Search over biaxial strain in the (110) plane for a target minimum direct gap in CsSnBr3 (cubic perovskite)

The task is to find the biaxial strain in the (110) plane at which the minimum direct gap of CsSnBr3 (cubic perovskite) reaches 0.57 eV, within 0.01 eV, using r2SCAN calculations in VASP. Runs are possible at -1, -0.5, 0, +0.5 and +1 % only, so the answer has to be one of these settings.

At 0 %, the first run yields 0.69 eV. The result lies above the target. To find out which way to move, the next run is made at -1 %, which gives 0.57 eV. With this value inside the tolerance, the search stops after two runs.